## Sc2O3 (Pnma): the share of Sc replaced by Y required for a specified Debye temperature

We searched for the share of Sc replaced by Y that brought the Debye temperature of Sc2O3 (Pnma) to 503 K, within 5 K, using PBEsol calculations performed with the unnamed code. The grid of settings comprised 0, 25, 50 and 100 % only.

A first calculation was made at 0 % and gave 652 K. A value that was too high came from the first run, which used an extreme setting. The remaining settings all lay on one side, so 50 % was taken next, with a result of 516 K. Since the previous step was in the correct direction but too small, a run at 100 %, further along, was carried out. It yielded 504 K. The value was within the tolerance, and the search was complete after three runs.